### Finding the uniaxial strain along z at which Nb (bcc) reaches a given volume per atom

At what uniaxial strain along z does the volume per atom of Nb (bcc) reach 17.68 Å³, to within 0.03 Å³? We answer this with calculations using PBEsol in the unnamed plane-wave code. We are restricted to the settings -3, -2.5, -2, -1.5, -1, -0.5, 0, +0.5, +1, +1.5, +2, +2.5 and +3 %, and no other runs can be performed.

The first run, at -0.5 %, gives 17.44 Å³. At this stage the value is too low. It is known that stretching a crystal usually gives it more volume, and so the setting +2 % should bring the value closer to the target. The run gives 17.88 Å³. A straight line through the last two runs reaches the target at about +0.86 %. The nearest available setting is +1 %, and it gives 17.70 Å³. This is within the tolerance of the target, so the search ends here.